## Which thickness of a film with (11-20) faces gives B2PN (P3m1) the electron affinity we want

Here's the question. At what thickness of a film with (11-20) faces does the electron affinity of B2PN (P3m1) reach 3.39 eV, within 0.01 eV? We answer it with HSE06@PBE calculations in GPAW 26.7.0. Structures first, then these numbers. The structures were relaxed with PBE. Runs are possible at 4.3, 5.8, 7.2 and 8.7 Å. That's the full list.

First run: 8.7 Å. Result: 3.37 eV. Too low at the extreme setting. So we can drop that end and look only the other way. 5.8 Å is next. The result is 4.11 eV. We know it's between 5.8 Å and 8.7 Å. Try 7.2 Å. That gives 3.40 eV. That is close enough to 3.39 eV. The search is done after three runs.